We look for the biaxial strain in the (0001) plane at which ScInAg2O4 (P-3m1) has a density of 6.373 g/cm³, within 0.010 g/cm³, using PBEsol in VASP 6.6.1. Keep in mind that runs can be done only at -1, 0, +1 and +2 %.

The search begins with a run at 0 %, which gives 6.469 g/cm³. So far the result is too high, and stretching a crystal usually lowers its density. That points to +1 % as the next setting. It gives 6.376 g/cm³. The run at +1 % gives 6.376 g/cm³, which meets the target of 6.373 g/cm³. This took two runs.